The task: find, among 11 crystals of three elements, one with an elastic constant C12 of 61.66 GPa, to within 6.00 GPa. Each candidate is calculated separately with MACE-MPA-0 in MACE 0.3.16.

Each candidate's volume per atom has been calculated before. The values are listed below.

| candidate | structure | volume per atom (Å³) |
|---|---|---|
| CaNdMg4 | F-43m | 27.95 |
| AlFe2Mo | Heusler | 12.58 |
| DyPtBi | half-Heusler | 25.30 |
| Lu2BiAs | R-3m | 26.31 |
| AuSbTe2 | R-3m | 28.07 |
| LiInSe2 | P3m1 | 27.16 |
| YScN2 | P4/mmm | 13.29 |
| Fe2Ni3Pt3 | P4mm | 13.23 |
| RuWSi | half-Heusler | 16.71 |
| Na3AgO2 | R-3m | 20.63 |
| TaVSi2 | R-3m | 15.08 |

We use a trend from earlier results. In crystals of three elements, the elastic constant C12 is mostly lower when the volume per atom is larger.

We start with LiInSe2. The result is 29.40 GPa. This is too low. So the next crystal should have a smaller volume per atom. We take DyPtBi, with volume per atom 25.30 Å³. It gives 64.57 GPa. This is the crystal we wanted. It took two runs.